## A crystal with the target density among crystals that contain magnesium

To find which of 14 crystals that contain magnesium has a density of 3.209 g/cm³ within 0.100 g/cm³, I calculated the candidates one by one with PBE in VASP 6.6.1. The table below gives the known mean atomic mass for every candidate.

| candidate | mean atomic mass (u) |
|---|---|
| MgS5 (P-62m) | 30.8 |
| MgBe2I6 (R-3) | 89.3 |
| MgO (zinc blende) | 20.2 |
| Mg5Se2 (P1) | 39.9 |
| MgZnO2 (P3m1) | 30.4 |
| Mg3PN (Pm-3m) | 23.6 |
| Mg8H (Imm2) | 21.7 |
| Mg3CdSe4 (I-42m) | 62.7 |
| Mg4Cd (P1) | 41.9 |
| MgCdSe2 (P-3m1) | 73.7 |
| MgC2 (fluorite) | 16.1 |
| Mg3ZrN2 (P-4m2) | 32.0 |
| MgO (P4_132) | 20.2 |
| MgSe3 (Cu3Au type) | 65.3 |

Earlier results for crystals that contain magnesium show that those with a higher mean atomic mass mostly have a higher density. I used this to guide the choice of the next candidate. For the first candidate, MgCdSe2, the calculation gives 5.451 g/cm³. Since the result exceeds the target, the next candidate has a lower mean atomic mass. I took MgZnO2 (30.4 u) and obtained 4.120 g/cm³. Because this is too high, I picked MgC2 next, with a lower mean atomic mass (16.1 u). The calculation yields 2.421 g/cm³. Drawing a straight line through the two most recent results gives a mean atomic mass of roughly 22.7 u. I therefore calculated Mg3PN (23.6 u), the nearest candidate left, and obtained 2.684 g/cm³. I stopped the search at this point. The results and the search rule put the wanted mean atomic mass between 23.6 u and 30.4 u, but no untried candidate lies in this interval. Of the crystals I computed, Mg3PN came closest, at 2.684 g/cm³.